For Ti2CoW (P4/mmm), the Young's modulus depends on the share of Co replaced by Ni. The aim is a Young's modulus of 183.08 GPa, within 0.70 GPa. We calculate it with PBEsol in the unnamed plane-wave code. Only the settings 0, 33.3, 66.7 and 100 % can be computed. Values between them are not available.

The first run, at 100 %, gives 168.76 GPa. The value from the first run is too low. That run used the outermost setting, so nothing lies further in that direction. We therefore turn to 66.7 %, and obtain 171.79 GPa. Progress was made, but not enough. Moving further, to 0 %, we obtain 183.42 GPa. That value falls within the tolerance, and the search stops here.